## Selecting from crystals that contain phosphorus by minimum direct gap

With SCAN in VASP 6.6.1, the minimum direct gap of 12 crystals that contain phosphorus is calculated in turn to find one within 0.080 eV of 0.741 eV. Before these calculations, all structures had been relaxed with PBE.

Each candidate comes with a known mean atomic mass, listed below.

| candidate | structure | mean atomic mass (u) |
|---|---|---|
| Ag2PdP2O7 | C2/c | 41 |
| Al5GaSb4AsP | Pm | 66 |
| Al5AsP4 | Imm2 | 33 |
| Mg2PBr | R3m | 40 |
| Ga5AsP4 | Imm2 | 55 |
| Mg2PCl | R3m | 29 |
| Zn2P2O7 | C2/m | 28 |
| Al4GaP5 | R3m | 33 |
| In4AsP3 | Cm | 78 |
| Al2In4AsP5 | Pm | 62 |
| AlGa2As2P | Imm2 | 58 |
| In5AsP4 | Imm2 | 77 |

In earlier results for crystals that contain phosphorus, mean atomic mass and minimum direct gap mostly move in opposite directions, a higher mean atomic mass coming with lower values of minimum direct gap. The next candidate is chosen accordingly. Calculated first, Al2In4AsP5 gives 1.166 eV. This is above the target. A candidate with a higher mean atomic mass should help, and In5AsP4 has one, at 77 u. Its result is 0.496 eV. That is too low, so a crystal with a lower mean atomic mass comes next: Al5GaSb4AsP, with 66 u. It gives 0.698 eV. This is the crystal that was looked for, and the search ends.